# Matching a desired electron affinity within films with (100) faces

The question is which of 12 films with (100) faces has an electron affinity of 3.09 eV, within 0.10 eV. Candidates were calculated one after another with PBEsol using Quantum ESPRESSO.

The band gap of each candidate, as known from earlier calculations, is listed in the following table.

```
candidate,crystal structure,film,band gap (eV)
Ba2Sr2P2O(100),I4/mmm,9.6 Å,0.75
MgHg4S5(100),I-4m2,8.3 Å,0.93
YOF(100),P4/nmm,3.8 Å,4.27
Si3Ge(100),Fmm2,"11.7 Å, H-capped",0.73
Cu2IN(100),C2,4.7 Å,0.38
SrZnNF(100),P4/nmm,5.5 Å,0.76
Zn2TeSe(100),Pmn2_1,4.1 Å,2.75
KLaTiO4(100),P4/nmm,5.7 Å,2.38
Pb4TeSe2S(100),I4/mmm,15.4 Å,0.30
ZrHfO4(100),Cmmm,13.7 Å,3.68
Mg4CdS5(100),I-4m2,6.0 Å,2.58
GaIn2As3(100),I-4m2,4.2 Å,1.11
```

For films with (100) faces, earlier results indicate that the electron affinity is mostly smaller where the band gap is larger. This was taken into account when the candidates were chosen.

A value of 5.00 eV was obtained for the first candidate, Cu2IN(100).

Too high a result led to the choice of a crystal with a larger band gap, namely Mg4CdS5(100) (2.58 eV), which yielded 3.42 eV.

By a linear estimate from the two latest results, the target corresponds to a band gap of about 3.04 eV. The closest remaining candidate, Zn2TeSe(100) at 2.75 eV, yielded 3.04 eV.

This crystal is thus the one that was looked for, and no further candidates were calculated.